# Search over biaxial strain in the (001) plane for a specified mean nearest-neighbour distance of RbKCu2O4 (Amm2)

The task is to find the biaxial strain in the (001) plane at which the mean nearest-neighbour distance of RbKCu2O4 (Amm2) reaches 2.0447 Å, to within 0.0004 Å. Calculations with PBEsol in VASP 6.6.1 are used to answer it. Runs are limited to -1.6, -0.8, 0, +0.8 and +1.6 %, and no intermediate settings are available.

Starting at −1.6 %, the value obtained is 2.0409 Å. The result stands too low, and stretching a crystal usually moves its atoms apart. On that basis −0.8 % is chosen next and gives 2.0429 Å. A straight line through the last two runs reaches the target at about −0.08 %. The nearest available setting is 0 %, which gives 2.0449 Å. The value falls within tolerance, which concludes the search after three runs.